The aim of this search is a Debye temperature of 165 K within 10 K among 11 crystals that contain zinc. The Debye temperature of each candidate was calculated individually with LDA in SIESTA. For all candidates, the mean atomic mass is known beforehand. The values are listed below.

| candidate | mean atomic mass (u) |
|---|---|
| ZnSe (wurtzite) | 72 |
| MgZnSn2O6 (R3) | 42 |
| Zn5Hg2TeS6 (R3m) | 75 |
| ZnNiPt2 (C2/m) | 129 |
| ZnCdO2 (P4/mmm) | 52 |
| ZnHgTeSe (P3m1) | 118 |
| MgZnAsI (P3m1) | 73 |
| CsZn4AsP2 (P4/mmm) | 66 |
| ZnCd3Te4 (P-43m) | 114 |
| Zn3CuS4 (P-43m) | 48 |
| ZnO (wurtzite) | 41 |

Earlier results for crystals that contain zinc show that those with a higher mean atomic mass mostly have a lower Debye temperature. I used this to guide the choice of the next candidate.

1. The Debye temperature of ZnHgTeSe, the first candidate, is 154 K.
2. Because this is too low, I picked ZnCd3Te4 next, with a lower mean atomic mass (114 u). The calculation yields 171 K.

This crystal is therefore the one I was looking for.